Finding the pressure that gives BaTiO3 (R3m) a chosen density

For BaTiO3 (R3m), we look for the pressure at which the density comes to 5.97 g/cm³, within 0.03 g/cm³. Each run is a calculation with PBE in the unnamed code. Calculations are available only at the following settings: 0, 3, 6 and 12 GPa.

At 6 GPa, the first calculation gives 6.10 g/cm³. The value so far is too high. Since pressure raises the density, the next setting should lie on the side this indicates, so we try 3 GPa. It gives 5.95 g/cm³. With this, the target of 5.97 g/cm³ is met within the tolerance, and the search is complete.